Let us find the share of Al replaced by In at which Al2GaAsP2 (Cm) reaches a lattice parameter b of 4.0483 Å, to within 0.0090 Å. We try settings one at a time, calculating each with the unnamed code at the PBEsol level. The available settings are limited to 0, 25, 50, 75 and 100 %.

Our first try is at 25 %, and it comes out at 3.9564 Å. Since the result is too low and one point says nothing about the trend, we also try 50 %. This gives 3.9998 Å. Drawing a straight line through the last two points, we expect the target near 78 %. We run the closest setting, 75 %, and get 4.0492 Å. The result falls within the tolerance, so the search is finished after three runs.